**Finding the biaxial strain in the (100) plane that gives LiFePO4 (Pnma) a set density**

At which biaxial strain in the (100) plane would the density of LiFePO4 (Pnma) come to 3.490 g/cm³, within 0.005 g/cm³? We answered this with PBE runs in VASP. The search was limited to the settings for which runs were possible, namely -0.8, 0, +0.8 and +1.6 %.

The first run, at 0 %, gave 3.522 g/cm³. Because stretching a crystal usually lowers its density, and the value so far was too high, we moved to +0.8 %. It gave 3.492 g/cm³. It was within the tolerance, so the search stopped there.